For TaMo2SnS8 (P-6m2), the share of S replaced by Se is sought at which the formation energy comes to -0.68 eV/atom, with a tolerance of 0.01 eV/atom. The runs are LDA calculations performed in the unnamed code. Only the settings 0, 37.5, 50, 75 and 100 % are accessible to the calculations.

The search begins at 37.5 %, where the value is -0.71 eV/atom. This is too low, and a single run does not show in which direction to move. A second run is therefore made at 75 %, giving -0.60 eV/atom.

A straight line through the last two runs reaches the target at about 48 %. The nearest available setting, 50 %, gives -0.68 eV/atom. Since this is within the tolerance, the search terminates here, having required three runs.